# Selecting from films that contain tellurium by electron affinity

The question is which of 12 films that contain tellurium has an electron affinity of 4.246 eV. A tolerance of 0.060 eV is allowed. Each candidate is calculated one at a time with AM05 in SIESTA.

The table gives the band gap for each candidate. These values come from earlier calculations.

| candidate | crystal structure | film | band gap (eV) |
|---|---|---|---|
| SrMgTeSe(11-20) | R3m | 4.3 Å | 2.42 |
| Cd3Hg3Te2Se4(11-20) | – | 7 Å, Se at the surface | 0.97 |
| Zn5TeSe2S2(100) | I-4m2 | 6.1 Å | 1.69 |
| CdHgTeSe(11-20) | R3m | 6.7 Å | 1.24 |
| Cd3TeSeS(010) | Cm | 6.5 Å | 1.75 |
| Hg2TeS(11-20) | R3m | 4.4 Å | 1.74 |
| ZnTe(11-20) | wurtzite | 10.7 Å | 2.15 |
| KInTe2(101) | I4/mcm | 11.3 Å | 1.27 |
| Cd3Hg3Te2S4(11-20) | – | 7 Å, S at the surface | 0.75 |
| MgTe(10-10) | NiAs type | 14.7 Å | 1.27 |
| HgCdTe2(11-20) | – | 7 Å, Te at the surface | 1.30 |
| PtTe2(10-10) | CdI2 type | 3.5 Å | 0.50 |

The choice rests on earlier results for films that contain tellurium. There, a larger band gap mostly comes with a smaller electron affinity. The first calculation is for KInTe2(101). It yields 3.341 eV. The result lies below the target. So we move to a smaller band gap. PtTe2(10-10), with 0.50 eV, gives 4.230 eV. This crystal fits. The search is complete after two runs.